Searching over the biaxial strain in the (110) plane to reach a target maximum zone-centre phonon frequency without LO shift for Si3Sn (P-4m2)

In this example we wanted to know at which biaxial strain in the (110) plane the maximum zone-centre phonon frequency without LO shift of Si3Sn (P-4m2) reached 460 cm⁻¹, within 1 cm⁻¹. We answered this with PBEsol calculations in VASP. We restricted ourselves to -1, 0, +1 and +2 %, because no calculations could be carried out at any other setting.

At +1 %, the first calculation gave 448 cm⁻¹.

We were below the target and did not yet know the direction, so we tested -1 %. The result was 460 cm⁻¹. This met the target of 460 cm⁻¹ within the tolerance, so we stopped.